## Finding a wanted maximum zone-centre phonon frequency without LO shift among crystals of space group Pmm2 that contain arsenic

Here the question is which of 10 crystals of space group Pmm2 that contain arsenic has a maximum zone-centre phonon frequency without LO shift of 242 cm⁻¹, within 30 cm⁻¹. To answer it, I calculate the maximum zone-centre phonon frequency without LO shift with GFN1-xTB in tblite, one crystal at a time.

The mean atomic mass of each candidate is already known and is listed below.

| candidate | mean atomic mass (u) |
|---|---|
| Ga5SbAs6 | 76.66 |
| B4As2PN | 29.76 |
| AlB3As2P2 | 33.90 |
| Ga4SbAs3 | 78.18 |
| Al3SbAsP3 | 46.32 |
| Al4SbAsP2 | 45.82 |
| In3BAs2P2 | 70.88 |
| Ga4SbAsP2 | 67.19 |
| B4SbAsP2 | 37.73 |
| Al6AsP5 | 32.64 |

Earlier results on crystals of space group Pmm2 that contain arsenic link a higher mean atomic mass to a lower maximum zone-centre phonon frequency without LO shift in most cases, and I rely on that when picking candidates.

For B4As2PN, the first crystal I calculate, the result is 1108 cm⁻¹. To bring the value down, I go to a crystal with a higher mean atomic mass: Ga4SbAs3 (78.18 u). It gives 225 cm⁻¹. That matches the target of 242 cm⁻¹, and I stop after two runs.